Search among crystals of space group R-3m for a given volume per atom

The question is which of 16 crystals of space group R-3m reaches a volume per atom of 9.1 Å³ to within 0.8 Å³. Candidates are calculated one after another with PBE in CP2K.

Known mean atomic mass of the candidates:

```
candidate,mean atomic mass (u)
NaTiS2,33.7
GaP,50.3
Ca2N,31.4
Sc2AlInN4,36.0
AuAsO2,76.0
Zr3Hf2N5,70.1
TiGeN2,37.1
SrPb3Se2S2,116.4
PtPbBr6,110.2
AlCuTe2,86.4
Ga4C,58.2
LiMoO2,33.7
NaAlO2,20.5
LiScF4,21.3
CuPdSi4,47.1
ZrHf,134.9
```

Earlier work on crystals of space group R-3m shows that a higher mean atomic mass is mostly found together with a larger volume per atom, and this is used to direct the search.

Candidate 1: Ca2N. Result: 24.5 Å³.

Since the value lies above the target, NaAlO2 is chosen for its lower mean atomic mass of 20.5 u. Its result is 9.7 Å³.

This crystal meets the target of 9.1 Å³, which concludes the search after two runs.